The mean nearest-neighbour distance of NbRu3O8 (Cmmm) should reach 1.942 Å within 0.001 Å. The biaxial strain in the (100) plane is varied to find the point. Method: GFN1-xTB, program: tblite. The available settings are -2, -1, 0, +1 and +2 %. No others can be run.

The first run is at -2 %. It gives 1.940 Å. The result is too low. From physics, stretching a crystal usually moves its atoms apart. That points to 0 % as the next setting. 0 % gives 1.945 Å. The last two points on a straight line give about -1.2 % for the target. The run goes to -1 %, the nearest option, and gives 1.942 Å. The value is within the tolerance. The target was 1.942 Å. Runs made: three runs.